## Finding the pressure that gives ZrHf (Cmmm) the wanted lattice parameter a

Here's the question: at which pressure does the lattice parameter a of ZrHf (Cmmm) reach 3.113 Å, to within 0.002 Å? We answer it with PET-OMAD-S calculations in UPET 0.3.1. Our options for the calculation are 0, 1.5, 3 and 4.5 GPa. Any answer has to be one of these.

We start at 0 GPa and get 3.147 Å. So far the result is too high. We know that pressure usually shortens the lattice parameters. That points us to 1.5 GPa, which comes out at 3.134 Å. From a linear estimate based on the last two runs, the target should be near 3.9 GPa, so the next run is at 4.5 GPa, the nearest available, giving 3.112 Å. Here the result is inside the tolerance, and the search is done after three runs.

To keep track, the table below lists every run in the order we made them.

```
pressure (GPa)  a (Å)
0               3.147
1.5             3.134
4.5             3.112
```